This search looked for a minimum direct gap of 4.0 eV, within 0.1 eV, among 11 crystals that contain germanium. The minimum direct gap was computed candidate by candidate with optB86b-vdW in VASP 6.6.1. The crystal structures had been relaxed with PBE before these calculations.

For all candidates, the mean atomic mass was known beforehand:

| candidate | mean atomic mass (u) |
|---|---|
| Ge2SiN4 (Cc) | 32.8 |
| In2Ge2O7 (C2/m) | 44.3 |
| Ge3N4 (I-43d) | 39.1 |
| SiGe5N8 (Pm) | 35.9 |
| HfZn2GeO6 (R3) | 47.8 |
| SiGe (zinc blende) | 50.4 |
| ZrGeO4 (I-4m2) | 38.0 |
| Si9Ge3N16 (P1) | 24.8 |
| Ge2SiN4 (I-42d) | 32.8 |
| Hf5GeN8 (Pm) | 76.9 |
| Si3GeO8 (P-4) | 23.7 |

Earlier data on crystals that contain germanium linked a higher mean atomic mass with a smaller minimum direct gap in most cases. This relation, limited to crystals that contain germanium, directed the search. First, Si3GeO8 was calculated. Its minimum direct gap came out as 5.1 eV. Above target, so the search moved to a higher mean atomic mass: ZrGeO4 (38.0 u) gave 3.1 eV. The result lay below the target. The next candidate, Si9Ge3N16, had a lower mean atomic mass (24.8 u) and gave 3.8 eV. The search, aimed at 4.0 eV, stopped with no candidate left to try in the indicated range. The data collected and the rule guiding the search put the mean atomic mass of the wanted crystal between 23.7 u and 24.8 u. The closest value obtained was 3.8 eV, for Si9Ge3N16.